**Finding the share of Ge replaced by Si that gives GeSnO4 (Immm) a chosen density**

The question now is at which share of Ge replaced by Si the density of GeSnO4 (Immm) reaches 6.107 g/cm³, to within 0.040 g/cm³. I answer it with r2SCAN+rVV10 calculations in the unnamed code. The runs I have available cover 0, 25, 50, 75 and 100 % and nothing in between.

I begin at 0 %, which gives 6.652 g/cm³. My first run used a setting at one end of the range, and the value came out too high. That leaves settings on one side only, so I try 25 % next, which gives 6.473 g/cm³. If the value changed linearly, the target would be reached at about 76 %. The closest available setting is 75 %. It gives 6.121 g/cm³. The result lies within the tolerance of the target, so I am done after three runs.